The aim is to find the biaxial strain in the (0001) plane at which Ga4Te2SeS (P3m1) has a mean nearest-neighbour distance of 2.500 Å within 0.002 Å, using PET-MAD-S 1.6+D3(BJ) calculations in UPET. Runs are available only at -2.4, -1.2, 0, +1.2 and +2.4 %.

The first run, at 0 %, gives 2.482 Å. The current value is too low, and stretching a crystal usually moves its atoms apart. This points to +2.4 % as the next setting. It gives 2.501 Å. The result matches the target of 2.500 Å within the tolerance, so the search stops after two runs.